This section searches 10 crystals of space group P3m1 that contain gold for a density of states near the Fermi level of 0.22 states/eV per atom within 0.01 states/eV per atom, calculating one candidate after another with SCAN in VASP 6.6.1. The atomic positions and cell shapes come from an earlier relaxation with r2SCAN. For every candidate the mean atomic mass is available in advance:

| candidate | mean atomic mass (u) |
|---|---|
| InCuAu2Bi | 156.3 |
| LaZnAuAs2 | 110.2 |
| Ag2AuSb | 133.6 |
| InAu3Pd | 162.4 |
| InCuAu2Sn | 138.2 |
| Ag2AuSn | 132.9 |
| InAuSb2 | 138.8 |
| InCuAu2Sb | 138.8 |
| InAg2Au | 131.9 |
| Au3PdSn | 163.2 |

The choice is guided by earlier results for crystals of space group P3m1 that contain gold, in which a higher mean atomic mass was mostly accompanied by a higher density of states near the Fermi level.

Run 1: Au3PdSn, 0.40 states/eV per atom.

The value is above the target, which calls for a lower mean atomic mass. InAuSb2, at 138.8 u, gives 0.53 states/eV per atom.

Contrary to the guide, InAuSb2 moves the result away from the target. The mean atomic mass is therefore not the only factor, and the search goes on. Since the value lies above the target, InAg2Au is chosen for its lower mean atomic mass of 131.9 u. It yields 0.22 states/eV per atom.

With this result the crystal matches the target of 0.22 states/eV per atom within the tolerance, and the search stops.